Among 10 crystals of the WC type, we seek one with a net spin moment per atom of 1.35 μB, allowing a deviation of 0.03 μB. Each candidate is calculated separately with SCAN, using VASP 6.6.1. Structural relaxation was done in a separate, earlier step with PBEsol, and the values here were computed on the resulting structures. For each candidate, the density of states near the Fermi level is already available from earlier calculations and is collected in the table that follows.

| candidate | DOS within 0.2 eV of the Fermi level (states/eV per atom) |
|---|---|
| CoRh | 0.8 |
| MgCo | 0.8 |
| FeNi | 0.7 |
| FePd | 1.0 |
| FeCu | 0.6 |
| CdCo | 0.7 |
| ZnCo | 0.6 |
| CoCu | 0.5 |
| FePt | 0.8 |
| CoAg | 0.5 |

Since earlier results for crystals of the WC type show that those with a higher density of states near the Fermi level mostly also have a larger net spin moment per atom, the density of states near the Fermi level served as a guide in choosing the next candidate.

The search begins with ZnCo, and the calculation gives 0.88 μB. Since the value lies below the target, the search moves to a higher density of states near the Fermi level and takes CoRh (0.8 states/eV per atom), which yields 1.34 μB. This crystal is the one that was looked for, and the search stopped here.